At which share of In replaced by Al does the density of In2O3 (C2/m) reach 6.5 g/cm³, within 0.2 g/cm³? We answer this with PBEsol calculations in VASP 6.6.1. Runs are only possible at the following settings: 0, 25, 50, 75 and 100 %.

At 50 %, the starting point, the result is 5.3 g/cm³.

This is too low, and a single run does not show which way to go, so a second run follows at 25 %. It gives 6.4 g/cm³. Since this lies within the tolerance, no further runs are needed.